The task is to pick out, among 10 crystals of space group P3m1, one with a transverse speed of sound of 3.5 km/s, within 0.1 km/s. Each candidate is calculated in turn with MACE-MPA-0 in MACE 0.3.16. The table below gathers the mean nearest-neighbour distance of each candidate, taken from earlier calculations.

```
candidate    mean nearest-neighbour distance (Å)
Al7Si7Ge2                                  2.438
Mg3Zn2CdSe6                                2.555
TiMnAsP                                    2.447
TaSi2C3                                    1.951
Hf2NbSiC4                                  2.052
AlGaTlP3                                   2.411
Mg3Te2Se                                   2.705
LiCrAsI                                    2.696
Ga2PN                                      2.090
GaB2P3                                     2.056
```

Among crystals of space group P3m1, the mean nearest-neighbour distance and the transverse speed of sound tend to move in opposite directions in earlier results, so a larger mean nearest-neighbour distance points to a lower transverse speed of sound. This helps decide where to look.

For LiCrAsI, the first crystal tried, the result is 1.8 km/s.

Being too low, the result points towards a smaller mean nearest-neighbour distance, so TaSi2C3 is tried next. Its mean nearest-neighbour distance is 1.951 Å, and it yields 3.5 km/s.

This is within the tolerance of the target value, so this crystal is the answer.